**Finding a crystal with a chosen volume per atom among crystals of four elements**

Candidates are calculated one after another until one has a volume per atom of 13.3 Å³, within 0.7 Å³. The pool holds 13 crystals of four elements. The method is MACE-MPA-0 in MACE.

The candidates and their known mean atomic masses are listed below.

```
candidate   structure  mean atomic mass (u)
Mg2SiSn2O8       C2/m                  34.0
Hf2Ti3C2N3       Imm2                  56.7
La2NiSiO6      P4/mmm                  46.1
LiInPb2O6       P-31m                  63.2
Ti2MnCdO6          R3                  35.9
In2NiAgPd        P3m1                 100.5
EuZn2AsP         P3m1                  77.7
Mn2InAgTe4      I-42m                 105.4
La2MoSbTe2      P-4m2                 125.1
ZrTaZnPd         P4mm                 111.0
GeBi2Te2S2       R-3m                 115.7
ZrSn2Pb3O9     P4/mmm                  72.9
CaCdC2O6          R-3                  27.3
```

This search draws on earlier results for crystals of four elements. In those, the volume per atom was mostly larger when the mean atomic mass was higher. The next candidate is chosen accordingly.

1. First, In2NiAgPd is calculated. It gives 18.8 Å³.
2. The value is too high. The search moves to a lower mean atomic mass. For EuZn2AsP, with 77.7 u, the result is 20.9 Å³.
3. The result for EuZn2AsP moved away from the target. This runs against the rule of thumb. So the mean atomic mass is not all that counts. The search goes on. To lower the result, the search moves to a lower mean atomic mass: La2NiSiO6, with 46.1 u, gives 11.4 Å³.
4. The last two results, joined by a straight line, suggest a mean atomic mass of about 52.4 u. Among those left, Hf2Ti3C2N3 (56.7 u) is closest, and it gives 10.7 Å³.
5. The step to Hf2Ti3C2N3 went the wrong way. The rule of thumb does not always hold. The mean atomic mass is one factor among others. A result that is too low calls for a higher mean atomic mass. The candidate LiInPb2O6 has 63.2 u. It yields 13.5 Å³.

This is the crystal sought. The search stops after five runs.